**Search over pressure for a target lattice parameter a in Na2PdC2 (P-3m1)**

This search fixes the pressure for which Na2PdC2 (P-3m1) reaches a lattice parameter a of 4.080 Å, give or take 0.020 Å. Calculations: SevenNet-0, SevenNet 0.13.0. The setup allows runs at 0, 2.5, 5 and 10 GPa and at no other settings.

At 0 GPa the calculation returns 4.475 Å.

So far the value is too high, and pressure usually shortens the lattice parameters. This points to 5 GPa as the next setting. It gives 4.219 Å.

The linear estimate from the last two runs points to 7.7 GPa. We run at 10 GPa, the closest setting we have, and get 4.072 Å.

This is within the tolerance, so the search stops here.